## Tuning the density of ZrTaTe4 (P-3m1) through the strain along [11-20] under uniaxial stress

The aim of this part of the work was to locate the strain along [11-20] under uniaxial stress for which the density of ZrTaTe4 (P-3m1) equals 7.722 g/cm³ within a tolerance of 0.006 g/cm³. The calculations were carried out with rev-vdW-DF2 in VASP 6.6.1. Since runs are possible only at -1.5, -0.75, 0, +0.75 and +1.5 %, the answer is restricted to these values.

The first calculation, at +1.5 %, gives 7.662 g/cm³. It is known that stretching a crystal usually lowers its density. As the current result was too low, this pointed to 0 % as the next setting, and the run there gave 7.719 g/cm³. This is close enough to the target of 7.722 g/cm³ to fall within the tolerance, which ended the search.